Search over share of Hf replaced by Ge for HfSiO4 (P2_1). Target mean nearest-neighbour distance: 1.6699 Å within 0.0030 Å. Each run is an r2SCAN calculation in the unnamed plane-wave code. Calculations can be done for 0, 25, 50, 75 and 100 % and for no other settings.

First setting 100 %. The value comes out as 1.6574 Å. An extreme setting was used for the first run. The value it gave was too low. The search can only move one way from there. 50 % came next. It gave 1.6708 Å. This is close enough. The search is complete after two runs.